**Searching films that contain iodine for a target electron affinity**

Which of these 11 films that contain iodine has an electron affinity of 2.370 eV, give or take 0.090 eV? We go through them one by one, computing the electron affinity with PBEsol in GPAW.

Earlier calculations provide the mean nearest-neighbour distance for all of the candidates, collected in this table:

\begin{tabular}{lrrr}
\hline
candidate & crystal structure & film & mean nearest-neighbour distance (Å) \\
\hline
CuTe2I(110) & P2\_1/c & 8.0 Å & 2.5191 \\
CsICl2(10-10) & R-3m & 7.2 Å & 2.7736 \\
SrZrPI(11-20) & R3m & 8.1 Å & 2.7110 \\
LuCuIN(11-20) & P3m1 & 7.4 Å & 2.1212 \\
BaI2(001) & Pnma & 15.9 Å & 3.4226 \\
Cs3I2Br(110) & P4/mmm & 6.3 Å & 3.6928 \\
Cs2RbI3(110) & I4/mmm & 7.5 Å & 3.6748 \\
K2In3I5(001) & – & 12 Å, K at the surface & 3.2808 \\
BaIF(100) & P4/nmm & 9.2 Å & 2.8780 \\
Zn2AsI(11-20) & P3m1 & 8.3 Å & 2.4427 \\
In3Tl2I5(001) & – & 12 Å, Tl at the surface & 3.2358 \\
\hline
\end{tabular}

Earlier results for films that contain iodine show that a larger mean nearest-neighbour distance mostly goes with a smaller electron affinity, and we use that to pick the next candidate. Beginning with Cs2RbI3(110), we get an electron affinity of 1.538 eV. We're below the target, so we pick K2In3I5(001), whose mean nearest-neighbour distance of 3.2808 Å is smaller. That gives 2.395 eV. So this is the crystal we were looking for.